### Adjustment of the lattice parameter a of InAs (zinc blende) through the pressure

The pressure at which the lattice parameter a of InAs (zinc blende) reaches 6.05 Å, within 0.01 Å, is determined from calculations with LDA in CP2K. Runs can be carried out at 0, 1.5, 3 and 4.5 GPa and at no other settings.

The initial run is performed at 1.5 GPa and gives 6.00 Å. It is known that pressure usually shortens the lattice parameters. With the value so far too low, 0 GPa was therefore calculated next, giving 6.05 Å. This is within the tolerance of the target, 6.05 Å, and the search was ended after two runs.